Finding a crystal with a given maximum zone-centre phonon frequency without LO shift among crystals of space group Cm that contain sulfur

Among 13 crystals of space group Cm that contain sulfur, we looked for a maximum zone-centre phonon frequency without LO shift of 322 cm⁻¹, within 7 cm⁻¹. The maximum zone-centre phonon frequency without LO shift was computed with MACE-MPA-0 in MACE for one candidate at a time. The candidates and their volume per atom, taken from earlier calculations, are given below.

```
candidate    volume per atom (Å³)
MgHgS2                       25.1
Ag2Sb2Te3S3                  29.3
Pb2Sb2Te3S2                  33.8
Pt2Pb3SeS4                   23.5
MgTiS3                       20.1
Ge2Bi2S5                     26.0
La4S5O                       25.8
MgAu2SiSe3S                  24.8
CsKH4SO5                     16.0
Pt4Se3S5                     22.0
CoNiPbS4                     19.7
In4Se2SBr                    30.8
Zn4Cd2Te3S3                  26.7
```

Among crystals of space group Cm that contain sulfur, a larger volume per atom mostly goes with a lower maximum zone-centre phonon frequency without LO shift, according to earlier results. This trend guided the search. For MgTiS3, the first candidate, the maximum zone-centre phonon frequency without LO shift is 417 cm⁻¹. To lower the result, we chose Pt4Se3S5, whose volume per atom is larger (22.0 Å³). This gives 325 cm⁻¹. The result is within the tolerance, so the search ends with this crystal after two runs.